Here 9 crystals of the Cu3Au type that contain rhodium are searched for a lattice parameter a of 3.859 Å, within 0.003 Å. PBEsol runs in Quantum ESPRESSO take them one after another. Known in advance, the mean atomic mass of each candidate is listed below:

| candidate | mean atomic mass (u) |
|---|---|
| VRh3 | 90 |
| PdRh3 | 104 |
| TiRh3 | 89 |
| AgRh3 | 104 |
| Rh3Ru | 102 |
| NbRh3 | 100 |
| Al3Rh | 46 |
| AuRh3 | 126 |
| Ag3Rh | 107 |

In earlier results on crystals of the Cu3Au type that contain rhodium, mean atomic masses and lattice parameters a mostly rise together: a higher mean atomic mass, a larger lattice parameter a. That guides the choice.

First up: PdRh3. Result: 3.808 Å.

The last result is below the target, so the search moves to a higher mean atomic mass. AuRh3, with 126 u, gives 3.859 Å.

With this result, the crystal sought is identified.